The question was which biaxial strain in the (10-10) plane brings the mean nearest-neighbour distance of Si (P6_3/mmc) to 2.352 Å, give or take 0.002 Å. I answered it with PBEsol runs in Quantum ESPRESSO. The calculations can only be done at -3, -1.5, 0, +1.5 and +3 %, so those are the values to pick from.

I began with a run at 0 %. It came out at 2.347 Å. We are too low at this point. It is known that stretching a crystal usually moves its atoms apart. That points to +3 %, which gives 2.358 Å.

A linear estimate from the last two runs puts the target near +1.4 %. I used +1.5 %, the closest setting available. The result was 2.352 Å. This lies within the tolerance of the target. The search took three runs.